Goal: a mean nearest-neighbour distance of 2.192 Å (within 0.003 Å) for TaNb4N5 (Cm), to be reached by adjusting the strain along [001] under uniaxial stress. All runs used PBEsol in Quantum ESPRESSO. Only the settings -3, -2, -1 and 0 % were available for runs.

Run 1 was made at 0 % and gave 2.211 Å. The value so far was too high. Since stretching a crystal usually moves its atoms apart, the next run used −2 %, on the side this pointed to, and gave 2.177 Å.

Fitting a straight line to the last two runs gave about −1.1 %. The closest setting on hand, −1 %, was run next and gave 2.194 Å. That met the target within the tolerance. The search was closed after three runs.